## Finding the pressure at which SiPbP2 (R3m) reaches a given lattice parameter a

At which pressure does the lattice parameter a of SiPbP2 (R3m) reach 3.712 Å, within 0.004 Å? Calculations with LDA in VASP answer this. The calculations are limited to 0, 1, 2 and 3 GPa.

First result: 3.633 Å, at 3 GPa. 2 GPa is run next, because the value is too low and pressure usually shortens the lattice parameters. It gives 3.650 Å.

Right direction, too short a step. Going on to 0 GPa gives 3.714 Å. That is within tolerance, so no further run is needed. The search took three runs.